# Identifying a crystal with the required ionisation energy from among films that contain tin

This memo sets out a search among 8 films that contain tin for an ionisation energy of 5.2 eV within 0.1 eV, calculating one candidate at a time with r2SCAN in the unnamed plane-wave code.

Earlier calculations give the following values of mean nearest-neighbour distance for the candidates.

```
candidate,crystal structure,film,mean nearest-neighbour distance (Å)
CaSnO3(11-20),R-3,8.3 Å,2.0746
Mg2SnS3(10-10),P-3m1,16.4 Å,2.5314
GeSn3C2(11-20),P3m1,3.8 Å,2.1640
SnPb4Te2S3(010),I4mm,12.5 Å,2.8216
BeSnSb2(110),I-42d,14.9 Å,2.5389
GeSnSb2Te5(010),Cm,6.2 Å,2.7818
SnO2(100),rutile,9.7 Å,2.0277
ZnSnAsP(010),Cc,8.1 Å,2.4139
```

Among films that contain tin, a larger mean nearest-neighbour distance has generally gone with a lower ionisation energy in earlier results, and the search is steered accordingly.

BeSnSb2(110) was calculated first and gives 4.7 eV. The value falls short of the target. We therefore moved to ZnSnAsP(010), whose mean nearest-neighbour distance is smaller at 2.4139 Å, and obtained 5.2 eV. The result lies within tolerance of the target of 5.2 eV, so the search closes with this crystal.